Using VASP 6.6.1 with mBJ, we calculate the effective hole mass of 10 crystals of space group I4/mmm, one at a time, looking for a value of 4.2 mₑ within 0.2 mₑ. Each crystal structure was first relaxed with PBEsol, and the calculations were then performed on the relaxed structures.

Earlier calculations give the band gap of each candidate, as listed in the table below.

```
candidate,band gap (eV)
K3Ca2Cl7,6.708
YSc2AlN4,1.315
CaC2,2.594
Sc2SeO2,2.011
Na3Ca2Cl7,6.438
Sr2TiO4,2.991
YSc2GaN4,1.476
Na5Li3F8,11.054
Mg2ZnO3,4.246
Sc2GaN3,1.446
```

For crystals of space group I4/mmm, previous calculations suggest that the band gap and the effective hole mass tend to rise together. We choose the next candidate on that basis.

We start with K3Ca2Cl7. Its effective hole mass is calculated to be 3.7 mₑ. The value lies below the target, and the next choice is therefore Na5Li3F8, with a larger band gap of 11.054 eV. Its result is 4.3 mₑ. This crystal meets the requirement, so no further candidates need to be checked.